Searching films with (11-20) faces for a target surface energy

The aim is to find, among 12 films with (11-20) faces, one whose surface energy is 1.24 J/m² within 0.06 J/m². Candidates are done one at a time, with PBE in Quantum ESPRESSO 7.5. The mean nearest-neighbour distance of each candidate is known from earlier calculations. The table lists it.

\begin{tabular}{lrrr}
\hline
candidate & crystal structure & film & mean nearest-neighbour distance (Å) \\
\hline
Al3CuPt(11-20) & P3m1 & 6.4 Å & 2.5019 \\
NbSiC2(11-20) & R3m & 6.4 Å & 1.8957 \\
Sc2AlInN4(11-20) & P3m1 & 3.5 Å & 1.9427 \\
Na2TaNbO6(11-20) & R-3 & 8.3 Å & 2.0014 \\
Zr3MoN4(11-20) & P-6m2 & 4.7 Å & 2.0750 \\
HgCdSe2(11-20) & P3m1 & 4.4 Å & 2.5959 \\
CoPdO2(11-20) & R-3m & 5.7 Å & 1.8921 \\
AlInBi2(11-20) & R-3m & 6.4 Å & 2.9304 \\
GaInAsP(11-20) & P3m1 & 8.3 Å & 2.4390 \\
ZrHf3N4(11-20) & R-3m & 8.0 Å & 2.1729 \\
Na3Li3Bi2(11-20) & P-6m2 & 7.8 Å & 2.9254 \\
Al3CuAg(11-20) & P3m1 & 8.5 Å & 2.5505 \\
\hline
\end{tabular}

Earlier results for films with (11-20) faces show that a larger mean nearest-neighbour distance mostly goes with a lower surface energy. This guides the choice among the candidates.

The first candidate is Na2TaNbO6(11-20). Its surface energy comes out at 1.01 J/m².

The result is below the target, so a crystal with a smaller mean nearest-neighbour distance comes next. This is NbSiC2(11-20), with 1.8957 Å. Its result is 1.68 J/m².

A straight line through the last two results reaches the target at a mean nearest-neighbour distance near 1.9651 Å. The closest candidate still left is Sc2AlInN4(11-20) (1.9427 Å), which gives 1.26 J/m².

This is the crystal sought. The search took three runs.